### Target mean nearest-neighbour distance of Ru2N (R-3m) and the shear strain between [0001] and [1-100] that yields it

For Ru2N (R-3m), we vary the shear strain between [0001] and [1-100] until the mean nearest-neighbour distance matches 2.1261 Å within 0.0030 Å. All runs use PBE in CP2K. The available settings are limited to 0, +1.8, +3.6 and +5.4 %.

The search begins at +3.6 %, which gives 2.1052 Å. Since one run alone does not reveal the direction and the value is too low, we try +1.8 % next and obtain 2.1242 Å. The search therefore ends after two runs, since the result falls within the tolerance.